We are looking for a crystal with a bulk modulus of 97.57 GPa, give or take 5.00 GPa, among 8 crystals that contain barium. Each candidate is calculated in turn with RPBE, using SIESTA.

Earlier calculations give the following values of formation energy for the candidates.

| candidate | structure | formation energy (eV/atom) |
|---|---|---|
| BaSrHfTiO6 | F-43m | -3.188 |
| BaAgBi | P6_3/mmc | -0.719 |
| Ba2Hf2S3O3 | Fmmm | -2.581 |
| Ba2NbAlO6 | Fm-3m | -2.874 |
| Ba2AgAuBi2 | P-6m2 | -0.774 |
| BaAuBi | P6_3/mmc | -0.831 |
| Ba2AgAuBi2 | P-3m1 | -0.770 |
| Ba2SnPbO6 | Fm-3m | -1.757 |

As a guide: in earlier results for crystals that contain barium, a higher formation energy usually came with a lower bulk modulus.

A first run on BaAuBi returns a bulk modulus of 36.91 GPa.

Since that is too low, Ba2SnPbO6 is run next for its lower formation energy (-1.757 eV/atom). It gives 93.97 GPa.

This is the crystal we were looking for, so the search stops here.